This memo tracks a search on TiSnPb2O6 (P4/mmm). The pressure is varied until the density is 9.163 g/cm³ within 0.030 g/cm³. All runs use MACE-MPA-0 in MACE 0.3.16. Runs are possible at 0, 5, 10 and 15 GPa only.

At 0 GPa, the first calculation gives 8.489 g/cm³. The value so far is too low. Since pressure raises the density, the next setting is 10 GPa. It gives 8.961 g/cm³. A straight line through the last two runs reaches the target at about 14.3 GPa. The nearest available setting is 15 GPa. It gives 9.166 g/cm³. This is within the tolerance. The search ends after three runs.